## Finding a crystal with a given defect formation energy among nitrogen vacancies in crystals that contain nitrogen

The task is to find, among 13 nitrogen vacancies in crystals that contain nitrogen, a crystal with a defect formation energy of 3.9 eV. The tolerance is 0.1 eV. The calculations use MACE-MPA-0+D3(BJ) in MACE 0.3.16, one candidate at a time. The table below gives the maximum shift of a host atom for each candidate. These values come from earlier calculations.

```
candidate,crystal structure,defect,max. shift of a host atom (Å)
Ba3Si6N4O9,P3,"N vacancy (site 1 of 2), cell of 43 atoms",0.2
Sc4InN5,I4/m,"N vacancy (next to 1 In and 5 Sc), cell of 29 atoms",0.1
LaSc3N4,Cmmm,"N vacancy (next to 2 La and 4 Sc), cell of 31 atoms",0.2
HfTiN2Cl2,Pmm2,"N vacancy (site 1 of 2), cell of 23 atoms",0.3
Si4GeSnN8,Pm,"N vacancy (site 1 of 8), cell of 27 atoms",0.5
Sc3Al2N5,C2/m,"N vacancy (site 1 of 3), cell of 29 atoms",0.2
Ge2SiN4,R3m,"N vacancy (site 3 of 4), cell of 27 atoms",0.0
AlN,wurtzite,"N vacancy, cell of 47 atoms",0.1
ZrNCl,R-3m,"N vacancy, cell of 23 atoms",0.1
Th2SeN2,I4/mmm,"N vacancy, cell of 24 atoms",0.1
Sc5InN6,C2/m,"N vacancy (next to 6 Sc), cell of 23 atoms",0.1
Si3N4,P31c,"N vacancy (site 2 of 4), cell of 27 atoms",0.1
Sc3AlN4,C2/m,"N vacancy (next to 2 Al and 4 Sc), cell of 31 atoms",0.2
```

For nitrogen vacancies in crystals that contain nitrogen, earlier results link maximum shift of a host atom and defect formation energy. When the maximum shift of a host atom is larger, the defect formation energy is mostly lower. This guides the search.

1. First, the N vacancy in Sc4InN5 is calculated. Its defect formation energy is 3.2 eV.
2. The value is too low. We therefore choose a crystal with a smaller maximum shift of a host atom. That crystal is the N vacancy in Ge2SiN4, with 0.0 Å. It gives 4.0 eV.

This crystal meets the target within the tolerance. No further candidates are needed.